The task is to pick, from 15 crystals of space group P-3m1 that contain tin, one with a density of 5.6 g/cm³, allowing 0.3 g/cm³ either way. The density of each candidate is calculated with LDA in GPAW, one at a time.

Here are the candidates with their mean atomic mass, which is known in advance.

```json
[
  {"candidate": "GeSn2Te3", "mean atomic mass (u)": 115},
  {"candidate": "SnSeS", "mean atomic mass (u)": 77},
  {"candidate": "CuAg5Sn6", "mean atomic mass (u)": 110},
  {"candidate": "Li2SnO2", "mean atomic mass (u)": 33},
  {"candidate": "CuPtSn2", "mean atomic mass (u)": 124},
  {"candidate": "Mg2SnS3", "mean atomic mass (u)": 44},
  {"candidate": "Ba2SnS3", "mean atomic mass (u)": 82},
  {"candidate": "Al2PdSn2", "mean atomic mass (u)": 80},
  {"candidate": "AgAuSn2", "mean atomic mass (u)": 136},
  {"candidate": "Si2Sn", "mean atomic mass (u)": 58},
  {"candidate": "Au2SnPbO4", "mean atomic mass (u)": 98},
  {"candidate": "GeSn", "mean atomic mass (u)": 96},
  {"candidate": "SnPb2Se3", "mean atomic mass (u)": 128},
  {"candidate": "GeSn2S3", "mean atomic mass (u)": 68},
  {"candidate": "Si3Sn", "mean atomic mass (u)": 51}
]
```

Earlier results for crystals of space group P-3m1 that contain tin show that those with a higher mean atomic mass mostly have a higher density. We used this to guide our choice of candidates.

1. We begin the search with Al2PdSn2 and obtain a density of 6.5 g/cm³.
2. That lies above the target, so we move to GeSn2S3, which has a lower mean atomic mass of 68 u. The calculation gives 5.2 g/cm³.
3. From a linear estimate based on the last two results, a mean atomic mass of about 72 u should reach the target. The best match left is SnSeS, at 77 u, which gives 5.5 g/cm³.

This crystal fulfils the target of 5.6 g/cm³. It is the one we were looking for, found after three runs.